The task is to find a crystal among 9 films that contain gallium whose ionisation energy is 5.05 eV. A deviation of 0.05 eV is allowed. We calculate one candidate after another with HSE06@PBE in GPAW. The structures used here come from an earlier relaxation with PBEsol.

The band gap of each candidate was calculated earlier. The next table gives these values.

```
candidate       crystal structure                     film  band gap (eV)
LiGaSeS(100)               Pmn2_1                    7.8 Å          3.121
Al2GaN3(11-20)               P3m1                    6.2 Å          3.423
GaAlAs2(11-20)               P3m1                   16.0 Å          1.717
GaAs(110)                       –  10 Å, As at the surface          1.369
AlGaS3(100)                  C2/m                   15.1 Å          1.998
Ga3SbAs2(100)                  C2                   12.4 Å          1.256
AlGa4As5(100)                Imm2                    8.1 Å          1.636
Ga3AlN4(11-20)               P3m1                    7.9 Å          3.200
GaAlN2(11-20)                P3m1                    7.9 Å          3.413
```

Among films that contain gallium, a larger band gap mostly goes with a higher ionisation energy. This is known from earlier results. It guides the choice of candidates. We start with LiGaSeS(100). The result is 6.60 eV. The result is above the target. The next candidate should have a smaller band gap. We take Ga3SbAs2(100), whose band gap is 1.256 eV. It gives 5.06 eV. The tolerance is met. We have found the crystal we were looking for.